The band gap of GeC (zinc blende) as a function of strain along [111] under uniaxial stress

The question is this. At which strain along [111] under uniaxial stress does the band gap of GeC (zinc blende) reach 2.26 eV, within 0.01 eV? We answer it with calculations using HSE06+D3(BJ)-ATM in the unnamed plane-wave code. Before these calculations, each structure had been relaxed with PBE. Only a fixed set of settings can be run: 0, +1.2, +2.4 and +3.6 %.

Our first run is at +2.4 %. It yields 2.31 eV. Too high. Since one run gives no direction, the next run is at 0 %, and it yields 2.39 eV. Following the straight line through the last two runs leads to about +3.9 %. So the next run is at +3.6 %, which yields 2.27 eV. This is within the tolerance of the target, so the search ends after three runs.